## The minimum direct gap of HfTiO4 (P-4m2) as a function of pressure

Target: a minimum direct gap of 3.98 eV for HfTiO4 (P-4m2), within 0.01 eV. Setting: pressure. Method: HSE06 in VASP 6.6.1. All geometries had been optimized with r2SCAN before this work. Calculations are available only at 0, 3, 6, 9 and 12 GPa.

At 3 GPa, the result is 3.95 eV. This is too low. One run does not show which way to go. A second run at 9 GPa gives 4.00 eV.

The last two runs suggest, by a straight line, about 6.6 GPa. The closest setting we can use is 6 GPa. It yields 3.98 eV. This value is close enough to 3.98 eV. The search is complete after three runs.